The question here is which pressure brings the mean nearest-neighbour distance of LaTiSO2 (P4/mmm) to 2.210 Å, within 0.003 Å. We answer it with SevenNet-l3i5 calculations in SevenNet. Runs are possible at 0, 4, 8 and 12 GPa, and at no other settings.

The search opens at 12 GPa, with a result of 2.176 Å. With the current value too low, we can use a simple physical fact. Pressure usually brings the atoms closer together. Following this, the search moves to 8 GPa and obtains 2.193 Å. On a straight line through the last two points, the target sits at about 4.0 GPa. The closest setting available is 4 GPa, with a result of 2.212 Å. With this result inside the tolerance, the search is complete after three runs.